Using PBE+D3 in CP2K, we search for the pressure that brings the density of In4As3P (R3m) to 5.563 g/cm³, accepting any result within 0.020 g/cm³. Only the settings 0, 1, 2 and 4 GPa are available for runs.

A first run at 0 GPa yields 5.228 g/cm³.

Our current value was too low. Physics helps here: pressure raises the density. That fixes the side of the next setting, 2 GPa, and the run there gave 5.409 g/cm³.

The last two runs define a straight line that crosses the target at about 3.7 GPa. At 4 GPa, the closest setting we can use, the result is 5.572 g/cm³.

This result is inside the tolerance, so the search is complete.

Here is the full list of runs described in this section, in the order in which they were carried out.

```
pressure (GPa)  density (g/cm³)
0                         5.228
2                         5.409
4                         5.572
```